**Finding a crystal with a wanted transverse speed of sound among crystals that contain sulfur**

There are 14 crystals that contain sulfur to choose from, and the one wanted has a transverse speed of sound of 2.57 km/s, to within 0.05 km/s. Its transverse speed of sound is found by calculations with SevenNet-l3i5 in SevenNet, done for one candidate after another.

The volume per atom of each candidate is already known from earlier calculations and is listed in the table below.

| candidate | volume per atom (Å³) |
|---|---|
| Eu2TeS (P4/mmm) | 30.9 |
| PtSn3Se2S6 (C2) | 24.2 |
| GaCuS2 (P3m1) | 19.3 |
| AlW2Mo2S8 (Imm2) | 18.1 |
| Sn3PbSeS3 (Immm) | 26.1 |
| Li2ZnGeSe2S2 (Fmm2) | 22.0 |
| Gd2SeS (R-3m) | 23.5 |
| HgS (wurtzite) | 27.1 |
| AlGaIn2S6 (R3) | 20.5 |
| Ca2Ir2SO5 (Cm) | 12.7 |
| Si4Se7S (C2) | 27.0 |
| Hg2SeS (P6_3mc) | 29.0 |
| MoSnTe2S2 (Imm2) | 28.6 |
| Cs2AlGaS4 (C2) | 32.9 |

Among crystals that contain sulfur, the transverse speed of sound has mostly been found to decrease as the volume per atom becomes larger in earlier results, so this helped decide which candidate to try next.

The first calculation is for HgS and gives 1.37 km/s.

This is too low, so the next candidate has a smaller volume per atom: Ca2Ir2SO5, with 12.7 Å³. It gives 2.64 km/s.

The value is too high. The next choice is therefore AlW2Mo2S8, which has a larger volume per atom of 18.1 Å³, and its result is 2.02 km/s.

At this point the search has to end. The results so far, read together with the rule we followed, point to a volume per atom somewhere between 12.7 Å³ and 18.1 Å³, but there is no candidate left to try in that interval. Of the three runs, the one for Ca2Ir2SO5 came nearest, giving 2.64 km/s.